The aim is the biaxial strain in its plane giving Bi2Sb4Te3Se6 (single layer) a minimum direct gap of 1.10 eV, within 0.02 eV, found by PBE calculations in VASP. The computed data cover only the settings -2.4, -1.2, 0, +1.2 and +2.4 %.

A first calculation at 0 % yields 1.04 eV.
The value is too low, and one run does not show which way to go, so -2.4 % is tried next: 1.18 eV.
By a straight line through the two latest runs, the target lies at about -1.0 %, so -1.2 % is next, giving 1.11 eV.
The target of 1.10 eV is thus met within the tolerance.